The aim is to find the share of Sc replaced by Ga at which Sc2O3 (R-3c) has a volume per atom of 11.15 Å³, to within 0.08 Å³. Each trial setting is calculated with AM05 using SIESTA 5.4.2. Runs are available at 0, 25, 50, 75 and 100 % and at no other settings.

Starting at 100 %, we get a result of 9.88 Å³. With the starting setting at the edge of what is available and its result below the target, the search can only proceed in one direction. It moves to 50 %, where the calculation returns 10.74 Å³. The linear estimate from the last two runs is about 26 %. The nearest setting we can use is 25 %, and it gives 11.17 Å³. This is within the tolerance, so the search is complete.